One candidate at a time, calculations with PBEsol in the unnamed plane-wave code determine the elastic constant C11 until one of 9 crystals that contain yttrium gives 131.8 GPa within 10.0 GPa. Earlier calculations give the formation energy of each candidate, as the following table lists.

| candidate | formation energy (eV/atom) |
|---|---|
| PaYO4 (I4_1/amd) | -3.8027 |
| YCdPd (P-62m) | -0.7032 |
| YZn2 (cubic Laves) | -0.3611 |
| YGa2InO6 (P-3m1) | -2.2816 |
| YAg2B2C (I4/mmm) | -0.1097 |
| Y3Mg2Al (P-3m1) | -0.2273 |
| Y6O (P-31m) | -0.8336 |
| Y2Mn2O7 (Fd-3m) | -2.6955 |
| YAgS2 (P-42_1m) | -1.3913 |

Earlier results for crystals that contain yttrium show that those with a higher formation energy mostly have a lower elastic constant C11. This guides the choice of candidates.

The first result, for Y3Mg2Al, is 110.4 GPa. That is too low, so the next candidate has a lower formation energy: YZn2, with a formation energy of -0.3611 eV/atom. It gives 125.7 GPa. This matches the target of 131.8 GPa, and the search ends after two runs.